**Screening crystals of space group P4mm for a target density**

Among 8 crystals of space group P4mm, the aim is a density of 6.878 g/cm³ within 0.080 g/cm³. Candidates are calculated one after another with PBE in VASP 6.6.1.

Known values of mean atomic mass for all candidates:

```
candidate,mean atomic mass (u)
SnPb3O4,101
ZnCd3O,84
Sn2Sb3Te,122
GeSn3O4,62
Nb3MoTe2,105
HfV2N3,54
Cd3SnO,94
MgCd2O3,50
```

Earlier results for crystals of space group P4mm show that those with a higher mean atomic mass mostly also have a higher density. This guides the choice of candidates. The first candidate is SnPb3O4, with a density of 7.740 g/cm³. With the value above the target, ZnCd3O is tried next for its lower mean atomic mass of 84 u. The result is 6.822 g/cm³. This is the crystal that was looked for, and the search ends here.